## Locating a crystal with a set band gap among crystals that contain oxygen

Sought: one of 10 crystals that contain oxygen with a band gap of 7.400 eV, within 0.090 eV. Candidates are calculated one at a time with HSE06 in VASP. Before these calculations, each structure was relaxed with PBEsol.

Known mean atomic mass of the candidates:

```
candidate   structure  mean atomic mass (u)
Cd2GePbO6          R3                    60
Li2Ta2PbO7     I4/mmm                    58
BaSrZr2O6        Imm2                    50
Mg2TiGeO6          R3                    27
SiO2         P4_32_12                    20
TiSiSn2O8       I-4m2                    37
ZnHgS2O8           Pm                    38
MgSc4ZnO8       F-43m                    28
SiGe2CN4O2         P1                    27
ZrHfO4          I-4m2                    56
```

Earlier results for crystals that contain oxygen show that a higher mean atomic mass mostly goes with a smaller band gap. This guides the choice of candidates.

The first candidate is ZnHgS2O8, with a band gap of 4.072 eV. The value lies below the target, so SiO2 is chosen for its lower mean atomic mass, 20 u. It yields 7.425 eV. This meets the target within the tolerance, so the search ends here with this crystal.